Here is a search problem. Which of these 14 crystals of space group P-6m2 has a maximum zone-centre phonon frequency without LO shift of 831.6 cm⁻¹ to within 30.0 cm⁻¹? We answer it with VASP at the rev-vdW-DF2 level, one candidate after another.

From earlier calculations we already know the mean nearest-neighbour distance of every candidate:

```
candidate   mean nearest-neighbour distance (Å)
In2SeS                                     2.61
In2TeSe                                    2.77
WMo3Te6Se2                                 2.67
WMoSe2S2                                   2.48
WSnS4                                      2.51
WSnSe4                                     2.66
BN                                         1.45
CrMoSe4                                    2.48
WSnTe4                                     2.92
WMoO4                                      2.04
GaBN2                                      1.70
GeSnC2                                     1.99
ReWTe4                                     2.72
GaN                                        1.86
```

For crystals of space group P-6m2, earlier results show the mean nearest-neighbour distance and the maximum zone-centre phonon frequency without LO shift mostly moving in opposite directions, so a larger mean nearest-neighbour distance suggests a lower maximum zone-centre phonon frequency without LO shift. That guides our choice.

Our first calculation is for ReWTe4, and it gives a maximum zone-centre phonon frequency without LO shift of 231.0 cm⁻¹. This is too low, so a crystal with a smaller mean nearest-neighbour distance is chosen next: GeSnC2, with a mean nearest-neighbour distance of 1.99 Å. It gives 840.0 cm⁻¹. This crystal fits the target, and the search is done.